### Finding the strain along [010] under uniaxial stress that gives Hf2NbVN4 (C2/m) a wanted density

Using PBEsol in the unnamed plane-wave code, the density of Hf2NbVN4 (C2/m) is calculated at several values of the strain along [010] under uniaxial stress until it comes to 10.92 g/cm³, within 0.01 g/cm³. The available settings are -1.6, -0.8, 0, +0.8 and +1.6 %. Runs at other values are not possible.

At 0 % the result is 11.00 g/cm³. Current value: too high. Because stretching a crystal usually lowers its density, the search moves toward +1.6 %. Result: 10.92 g/cm³. With this, the target 10.92 g/cm³ is met within the tolerance. The search is complete.